We look for the biaxial strain in the (0001) plane that brings the density of Zn2SeS (P3m1) to 4.50 g/cm³, with a tolerance of 0.01 g/cm³. The calculations use PBE as implemented in GPAW 26.7.0. The calculations are limited to a fixed set of settings, namely -0.8, 0, +0.8 and +1.6 %.

The search begins at 0 %, with a result of 4.61 g/cm³. It is well established that stretching a crystal usually lowers its density. With the current value too high, the sensible next choice is +1.6 %, and it yields 4.50 g/cm³. The result falls within the tolerance, which completes the search in two runs.